Matching a required maximum zone-centre phonon frequency without LO shift among crystals of space group P-6m2

Which of 10 crystals of space group P-6m2 reaches a maximum zone-centre phonon frequency without LO shift of 738.04 cm⁻¹, within 10.00 cm⁻¹? Candidates are calculated one after another with SevenNet-0 in SevenNet 0.13.0.

Earlier calculations give the bulk modulus for each candidate:

<table>
<tr><th>candidate</th><th>bulk modulus (GPa)</th></tr>
<tr><td>GaInBi2O6</td><td>138.73</td></tr>
<tr><td>Mn3Al3Co2</td><td>104.38</td></tr>
<tr><td>Hf4AlGaC2</td><td>128.25</td></tr>
<tr><td>ZnSiN2</td><td>192.68</td></tr>
<tr><td>TiNb2CN2</td><td>291.35</td></tr>
<tr><td>LaZnGa</td><td>52.57</td></tr>
<tr><td>Mn3Al3Ir2</td><td>142.64</td></tr>
<tr><td>TaInO2</td><td>116.35</td></tr>
<tr><td>W2MoC3</td><td>381.69</td></tr>
<tr><td>Mn3Al3Rh2</td><td>137.52</td></tr>
</table>

The choice is guided by earlier results for crystals of space group P-6m2: where the bulk modulus is higher, the maximum zone-centre phonon frequency without LO shift is mostly higher as well.

1. The first candidate is Mn3Al3Ir2, with a maximum zone-centre phonon frequency without LO shift of 361.69 cm⁻¹.
2. To raise the value, W2MoC3 (bulk modulus 381.69 GPa, so higher) is tried: 739.72 cm⁻¹.

That meets the target within the tolerance. This crystal is the one sought, and the search ends here.